This section determines the biaxial strain in the (11-20) plane at which AlInAsP (R3m) has a band gap of 0.873 eV, to within 0.010 eV, using LDA calculations in GPAW 26.7.0. The crystal structures were relaxed beforehand with a different method, PBE. I could run the calculations only at the following settings: -0.8, 0, +0.8 and +1.6 %.

My first calculation was made at 0 % and gave 0.829 eV. The result lay below the target, and with only one run the direction was unclear. A run at −0.8 % gave 0.868 eV. The result meets the target of 0.873 eV within the tolerance, which ended the search after two runs.